## Searching crystals of space group Pm-3m for a chosen longitudinal speed of sound

Calculations with PET-MAD-S 1.6 in UPET are used to find which of 13 crystals of space group Pm-3m has a longitudinal speed of sound of 5.65 km/s. Candidates are taken one by one, and a deviation of up to 0.30 km/s is accepted.

The known mean atomic masses of the candidates are listed below.

<table>
<tr><th>candidate</th><th>mean atomic mass (u)</th></tr>
<tr><td>HfTa3C4</td><td>96.17</td></tr>
<tr><td>Sc3SnC</td><td>53.12</td></tr>
<tr><td>La3TlC</td><td>126.62</td></tr>
<tr><td>Mg3CdO4</td><td>31.17</td></tr>
<tr><td>CaB6</td><td>14.99</td></tr>
<tr><td>Ca3AsBr3</td><td>62.12</td></tr>
<tr><td>Ti4C3N</td><td>30.19</td></tr>
<tr><td>Ca3PbF8</td><td>39.95</td></tr>
<tr><td>ZnSn3Te4</td><td>116.49</td></tr>
<tr><td>Na4Br3F</td><td>43.83</td></tr>
<tr><td>La4Bi3Sb</td><td>163.04</td></tr>
<tr><td>Zr3TaC4</td><td>62.83</td></tr>
<tr><td>Sc3GaC</td><td>43.32</td></tr>
</table>

Among crystals of space group Pm-3m, a higher mean atomic mass mostly goes with a lower longitudinal speed of sound, according to earlier results. The search uses this as a guide.

The search starts with CaB6, which gives 10.25 km/s. Since the value is too high, HfTa3C4 is chosen next for its higher mean atomic mass, 96.17 u. It gives 5.68 km/s. HfTa3C4 meets the target with 5.68 km/s, after two runs.